Solving for the biaxial strain in the (001) plane at which Pd2Pt2Si3Ge (Pm) reaches a target volume per atom

The question is at which biaxial strain in the (001) plane the volume per atom of Pd2Pt2Si3Ge (Pm) reaches 15.39 Å³. A tolerance of 0.03 Å³ is allowed. Calculations with PBE in CP2K 2026.2 answer it. Only the following settings can be computed: -2, -1, 0, +1 and +2 %.

At 0 %, the first run yields 15.71 Å³. The value so far is too high. We know that stretching a crystal usually gives it more volume. The next setting is therefore −1 %. It gives 15.55 Å³. A linear estimate puts the target at about −2.0 %. The closest setting we can use is −2 %. This yields 15.39 Å³. This matches the target of 15.39 Å³ within the tolerance. The search ends after three runs.

The runs are summarized in the following table. They appear in the order in which they were carried out.

```
strain (%)  volume per atom (Å³)
0                          15.71
−1                         15.55
−2                         15.39
```